Question: which of 10 crystals that contain zirconium has an effective electron mass of 1.1 mₑ, within 0.1 mₑ? The effective electron mass is calculated with PBE in VASP, one candidate at a time.

Earlier calculations give the band gap of each candidate:

| candidate | structure | band gap (eV) |
|---|---|---|
| Zr3HfO8 | C2/c | 4.118 |
| Zr2TiO6 | P-3m1 | 1.893 |
| ZrGeTe4 | Cmc2_1 | 0.410 |
| ZrTiGe2O6 | P4mm | 1.687 |
| Sr2ZrHfO6 | P2_1/c | 3.841 |
| ZrHf2O6 | P-3m1 | 3.505 |
| ZrSi2GeO8 | R3m | 3.832 |
| Zr2GeO6 | Immm | 0.752 |
| Sr4ZrTi3O12 | Im-3m | 2.046 |
| ZrZnCu2S4 | I-4 | 1.084 |

For crystals that contain zirconium, earlier results suggest that the effective electron mass is mostly larger where the band gap is larger, so the choice follows the band gap.

First up is ZrZnCu2S4, at 0.6 mₑ. To go up, the next choice is Sr4ZrTi3O12, whose band gap of 2.046 eV is larger. It gives 0.6 mₑ. The result is too low. Next comes ZrHf2O6, whose band gap is larger (3.505 eV). It gives 1.1 mₑ. With this result the search has found its crystal, after three runs.